We look for the strain along [100] under uniaxial stress at which the uniaxial stress of FeCo2Sn3 (Cmmm) reaches -1.057 GPa, within 0.090 GPa, using PET-OMat-S in UPET. The available settings are -1, -0.5, +0.5 and +1 %, and runs are limited to these.

A first run at +1 % returns 0.847 GPa. Next comes +0.5 %, chosen because more stretching needs more tensile stress and the value so far is too high. This run gives 0.442 GPa. Next, a linear estimate: about -1.35 %. The nearest available setting is -1 %, and it gives -1.048 GPa. With -1.048 GPa at -1 %, the target of -1.057 GPa is met after three runs.

For reference, all runs appear in the following table in order of execution.

\begin{tabular}{lr}
\hline
strain (\%) & uniaxial stress (GPa) \\
\hline
1 & 0.847 \\
0.5 & 0.442 \\
-1 & -1.048 \\
\hline
\end{tabular}